# Finding the share of O replaced by S that gives Ge2SnO6 (C2) the wanted mean nearest-neighbour distance

Problem: at which share of O replaced by S does the mean nearest-neighbour distance of Ge2SnO6 (C2) reach 1.7999 Å, to within 0.0200 Å? We answer this with PBE calculations in CP2K 2026.2. Keep in mind that calculations are available only at 0, 33.3, 66.7, 83.3 and 100 %, so the answer has to be one of these settings.

At 83.3 %, the first calculation yields 2.1305 Å.

This is too high, and one run does not tell us which way to go. A second run at 66.7 % gives 2.0234 Å.

From the last two runs, a linear estimate gives roughly 32 %. The closest available choice is 33.3 %, where we find 1.9020 Å.

Fitting a straight line to the last two results suggests 5 %. Rounding to the nearest available setting, we run 0 % and get 1.7954 Å.

This meets the target of 1.7999 Å within the tolerance, so no further runs are needed.